**Selecting among crystals of two elements by density**

The aim is to identify one of 13 crystals of two elements with a density of 4.613 g/cm³, accurate to 0.300 g/cm³, and LDA calculations in SIESTA 5.4.2 are carried out candidate by candidate.

Each candidate's mean atomic mass, known from the outset, is collected in the table that follows.

| candidate | mean atomic mass (u) |
|---|---|
| GeO2 (P3_121) | 35 |
| BeSe (wurtzite) | 44 |
| YZn (R-3m) | 77 |
| CoSi (Pnma) | 44 |
| InBi (rock salt) | 162 |
| Cu7Mo6 (R-3m) | 79 |
| NiMo3 (Cu3Au type) | 87 |
| Mo4N3 (I4/mmm) | 61 |
| Ni2Ru (Amm2) | 73 |
| Si7Ge (R3m) | 34 |
| WO3 (P6/mmm) | 58 |
| MgAu3 (Cu3Au type) | 154 |
| SiP (R-3m) | 30 |

The choice of candidates was guided by earlier results for crystals of two elements, in which a higher mean atomic mass is mostly accompanied by a higher density. Ni2Ru is taken as the first candidate and yields 10.784 g/cm³. The value lies above the target, which points to a candidate whose mean atomic mass is lower. For SiP, with 30 u, the result is 2.530 g/cm³. Because the last value is too low, Mo4N3 is chosen next for its higher mean atomic mass of 61 u, yielding 9.465 g/cm³. On a linear estimate from the two latest results, the target corresponds to a mean atomic mass of roughly 39 u, so GeO2 (35 u), the closest of those left, is calculated next and yields 4.597 g/cm³. The crystal thus satisfies the requirement, and the search concluded after four runs.